To answer at which biaxial strain in the (001) plane the volume per atom of TiAlPd4I2 (Imm2) reaches 20.135 Å³ within 0.020 Å³, runs with PBE+D3(BJ) in VASP are carried out. Within this work, runs are possible at -1.2, 0, +1.2 and +2.4 % and at no other settings.

At 0 %, the first run yields 19.995 Å³. It is known that stretching a crystal usually gives it more volume. With the present value too low, the next run therefore uses +2.4 %, which yields 20.299 Å³. From a straight line through the last two points, about +1.1 % should reach the target. Running at the nearest setting, +1.2 %, gives 20.146 Å³. Here the tolerance is met, and the search stops after three runs in total.